### Crystals that contain magnesium: screening by formation energy

Goal: which of 14 crystals that contain magnesium has a formation energy of −0.6102 eV/atom, within 0.0800 eV/atom? Formation energy calculated one candidate at a time, with SevenNet-0 in SevenNet. Each candidate already has a calculated volume per atom. The values are below.

| candidate | volume per atom (Å³) |
|---|---|
| CaMgAsBr (Pmm2) | 32.868 |
| Mg5Cu2O7 (I4/mmm) | 9.636 |
| Mg2HfTiO6 (P4/mmm) | 12.409 |
| MgSnO3 (Cmcm) | 11.258 |
| MgZn2Sn3O6 (P3m1) | 16.390 |
| Li2MgAg (P4/mmm) | 18.122 |
| Mg2Hg2Te3Se (Pmm2) | 33.911 |
| MgZn3S4 (Pm-3m) | 17.021 |
| MgCuNF (P3m1) | 13.738 |
| MgZnO2 (Pmn2_1) | 12.310 |
| Mg3Se2S (I-4m2) | 25.661 |
| MgZrAl2O6 (Imm2) | 9.769 |
| MgSnO2 (Pm) | 15.923 |
| MgZnSe2 (P3m1) | 25.315 |

Among crystals that contain magnesium, earlier results link a larger volume per atom to a higher formation energy in most cases. The choice follows this.

First calculation, MgZnO2: −2.0706 eV/atom.

Under target, so larger volume per atom next. Candidate Mg3Se2S, volume per atom 25.661 Å³. Result: −1.3036 eV/atom.

Too low a result points to a larger volume per atom, and CaMgAsBr, at 32.868 Å³, is calculated next, yielding −1.0871 eV/atom.

This is below the target, so a crystal with a larger volume per atom is next: Mg2Hg2Te3Se, with 33.911 Å³. It gives −0.5601 eV/atom.

This is the crystal we were looking for. The search ends.